Finding a crystal with a chosen density among crystals that contain nitrogen

We have 16 crystals that contain nitrogen and want the one whose density is 3.29 g/cm³, give or take 0.10 g/cm³. Each candidate is calculated separately with revPBE in GPAW 26.7.0.

Here are the candidates with their mean atomic mass, which is known beforehand.

```
candidate	structure	mean atomic mass (u)
AlGaIn2N4	Pm	47.8
Hf4CN3	Pm-3m	96.0
GaInN2	Pmn2_1	53.1
GaN	zinc blende	41.9
AlIn3N4	Cm	53.4
Ti2CN	P4/mmm	30.4
YAlGaN3	Imm2	37.9
Ga3AlN4	P3m1	36.5
YSc2InN4	P4mm	43.7
ScInN2	R-3m	46.9
Al2BN3	I-4m2	17.8
GaAlN2	P3m1	31.2
ZrN	rock salt	52.6
ScAlN2	R-3m	25.0
ScGaN2	P-4m2	35.7
GaInN2	R-3m	53.1
```

Earlier results for crystals that contain nitrogen show that those with a higher mean atomic mass mostly have a higher density. That is a useful guide when choosing the next candidate.

Starting with YAlGaN3, the result is 5.56 g/cm³. The result is above the target, so I moved to a crystal with a lower mean atomic mass, namely Al2BN3 (17.8 u). That gives 3.23 g/cm³. So this crystal is the one, found after two runs.